The aim is to find the biaxial strain in the (001) plane at which MnFeAs (P4/nmm) has a density of 7.963 g/cm³, to within 0.010 g/cm³. Each run uses PBEsol in Quantum ESPRESSO. Only the settings 0, +0.5, +1 and +1.5 % can be computed.

At 0 %, the starting point, the result is 7.995 g/cm³. The value so far is too high. Since stretching a crystal usually lowers its density, the next setting is +0.5 %. It gives 7.939 g/cm³. The results for 0 % and +0.5 %, two neighbouring settings, enclose the target of 7.963 g/cm³, yet neither is within the tolerance. No setting is found. The best available is +0.5 %, with 7.939 g/cm³. Linear interpolation between the two suggests about +0.29 %.